**Biaxial strain in the (110) plane needed for a given strain normal to the plane in Sr2ZrSnO6 (P4/m)**

This search looks for the biaxial strain in the (110) plane at which the strain normal to the plane of Sr2ZrSnO6 (P4/m) comes to -0.57 %, to within 0.06 %. PBEsol calculations, run in VASP. Only -1, -0.5, +0.5 and +1 % are open for calculation.

At -1 % the result is 0.60 %. Current result: too high. Because a crystal that is stretched in a plane usually gets thinner across it, +0.5 % is the setting to try next. The run gives -0.29 %. Drawing a line through the last two results gives about +0.97 %. At +1 % the result is -0.56 %. This result is close enough to -0.57 %, and the search ends.